# Volume per atom of MnTe (NiAs type) as a function of strain along [0001] under uniaxial stress

At which strain along [0001] under uniaxial stress does MnTe (NiAs type) reach a volume per atom of 23.448 Å³, within 0.020 Å³? Runs with PBE in VASP answer this. The grid of settings is fixed at -4.5, -3, -1.5 and 0 %, so every run has to use one of these.

Starting at -3 %: 23.177 Å³. As stretching a crystal usually gives it more volume, a value that is too low calls for a step toward 0 %. That run gives 23.455 Å³. Done: 23.455 Å³ at 0 %. Two runs in all. Interpolated setting for exactly 23.448 Å³: about -0.08 %.